We look for the biaxial strain in the (0001) plane that brings the density of states near the Fermi level of ReMoTe2S2 (P3m1) to 0.434 states/eV per atom, within 0.006 states/eV per atom, using PBE+D3(BJ) calculations in VASP 6.6.1. Only the settings -2, -1, 0, +1 and +2 % are available for calculation.

The first run, at -2 %, gives 0.397 states/eV per atom.

The search starts at an extreme setting, and the value there is too low. That leaves only one direction to go. Setting 0 % comes next and yields 0.430 states/eV per atom.

This one is within the tolerance, and the search finishes.